The task is to locate the biaxial strain in the (001) plane at which TaMo (Cmmm) reaches a volume per atom of 16.76 Å³, with a tolerance of 0.02 Å³. Calculations were done with PBE in ABINIT. Runs are available only at -0.8, 0, +0.8 and +1.6 %.

Run 1 was made at +0.8 % and gave 17.04 Å³. So far the value is too high, and stretching a crystal usually gives it more volume. On that basis 0 % is next. Outcome: 16.90 Å³.

Drawing a straight line through the last two results puts the target near −0.80 %. At −0.8 %, the nearest setting available, the result is 16.77 Å³. Since this is within tolerance, the search ends after three runs.

All runs described above are listed below in the order they were made.

| strain (%) | volume per atom (Å³) |
|---|---|
| 0.8 | 17.04 |
| 0 | 16.90 |
| −0.8 | 16.77 |